## Finding the biaxial strain in the (0001) plane at which Ge2SnTe2Se (P3m1) reaches a target mean nearest-neighbour distance

At which biaxial strain in the (0001) plane does the mean nearest-neighbour distance of Ge2SnTe2Se (P3m1) reach 2.8410 Å, within 0.0020 Å? Calculations with PET-OMAD-S in UPET answer this. Runs can only be done at -1.5, -0.75, 0, +0.75 and +1.5 %. Nothing in between is available.

At +0.75 %, the first calculation yields 2.8579 Å. We know that stretching a crystal usually moves its atoms apart. With the value so far too high, the next setting to try is 0 %. It gives 2.8493 Å. A straight line through the last two runs reaches the target at about -0.72 %. The nearest available setting is -0.75 %, which gives 2.8408 Å. This lies within the tolerance, and the search ends.